The question: at which pressure does the mean nearest-neighbour distance of AlPt (P2_13) reach 2.555 Å, within 0.001 Å? We answer it with MEAM calculations in LAMMPS. The available settings are 0, 2.5, 5 and 7.5 GPa. No other values can be run.

First run: 0 GPa. Result: 2.563 Å. We try 2.5 GPa next, because the value is too high and pressure usually brings the atoms closer together. The run gives 2.554 Å.

This meets the target of 2.555 Å. The search took two runs. To hit 2.555 Å exactly, the setting would be about 2.22 GPa. This is an interpolation between the runs.